We have 11 crystals of space group P3m1 and want one with a lattice parameter a of 3.8124 Å, give or take 0.0500 Å. The lattice parameter a is calculated with WC, using ABINIT 10.8.3, for one crystal at a time. For every candidate we already know the mean atomic mass, as the following table shows.

| candidate | mean atomic mass (u) |
|---|---|
| ScBN2 | 20.95 |
| Si5Sn | 43.19 |
| AlSbP2 | 52.67 |
| AlBN2 | 16.45 |
| InBN2 | 38.41 |
| GaBN2 | 27.14 |
| Al2SbAs | 62.66 |
| AlGa2As2P | 57.87 |
| LiInTe2 | 94.24 |
| In3BN4 | 51.41 |
| GaAlN2 | 31.18 |

Earlier results for crystals of space group P3m1 show that those with a higher mean atomic mass mostly have a larger lattice parameter a. We use this to guide the choice.

We start with In3BN4. Its lattice parameter a is 3.3371 Å.

Too low. We therefore choose Al2SbAs, with a higher mean atomic mass of 62.66 u, and obtain 4.1715 Å.

Drawing a straight line through the two latest results, we expect the target at a mean atomic mass of about 57.82 u. We take AlGa2As2P, at 57.87 u, and obtain 3.9572 Å.

A linear estimate from the last two results points to a mean atomic mass near 54.63 u. The closest remaining candidate is AlSbP2 (52.67 u), which gives 3.8368 Å.

This crystal meets the target of 3.8124 Å within the tolerance, so it is the one we were looking for. The search took four runs.